Finding the biaxial strain in the (11-20) plane that gives Ag5HgSbO6 (P-31c) a chosen density

The question here is at which biaxial strain in the (11-20) plane the density of Ag5HgSbO6 (P-31c) reaches 8.077 g/cm³, within 0.010 g/cm³. We answer it with MACE-MPA-0 calculations in MACE 0.3.16. The available settings are limited to -3.6, -2.4, -1.2 and 0 %.

Starting at -1.2 %, the result is 8.115 g/cm³.
Our current value is too high, and stretching a crystal usually lowers its density. The search therefore moves to 0 %, which gives 8.052 g/cm³.
The search ends without a match. The target of 8.077 g/cm³ falls between the results of the neighbouring settings -1.2 % and 0 %, yet both miss it by more than the tolerance. Of the two, 0 % comes closest with 8.052 g/cm³. Drawing a straight line between them puts the target at about -0.5 %.